Using PET-MAD-S 1.6 in UPET 0.3.1, we calculate the lattice thermal conductivity at 300 K of candidates from a set of 9 crystals of space group P6_3/mmc, one at a time, until one lies within 3.0 W/(m K) of 28.6 W/(m K).

The table below lists the mean atomic mass of each candidate, which is already known.

```
candidate,mean atomic mass (u)
LiNbS2,41.0
NaNbO2,37.0
Si,28.1
GaAgO2,52.4
NaNbSe2,68.5
NaNbS2,45.0
LiBC,9.9
ScAuO2,68.5
CaSe,59.5
```

The choice is guided by what earlier results show for crystals of space group P6_3/mmc: where the mean atomic mass is higher, the lattice thermal conductivity at 300 K is mostly lower. First we calculate LiBC and get 76.9 W/(m K). Too high. We pick NaNbO2, whose mean atomic mass is higher at 37.0 u, and obtain 28.9 W/(m K). Its value is close enough to 28.6 W/(m K), which makes it the crystal we wanted. The search took two runs.